For Nb6PdPt (P4/mmm), we search for the biaxial strain in the (110) plane that gives a volume per atom of 16.73 Å³ within 0.01 Å³. The runs use PET-OMAD-S in UPET. Calculations are available only at -1, -0.5, 0, +0.5 and +1 %.

Run one uses 0 % and gives 16.80 Å³. The current result is too high. It is known that stretching a crystal usually gives it more volume. The search therefore moves to -1 %, which gives 16.66 Å³. The last two runs suggest, by a straight line, about -0.50 %. The closest setting we can use is -0.5 %. It yields 16.73 Å³. The tolerance is met, and the search ends here.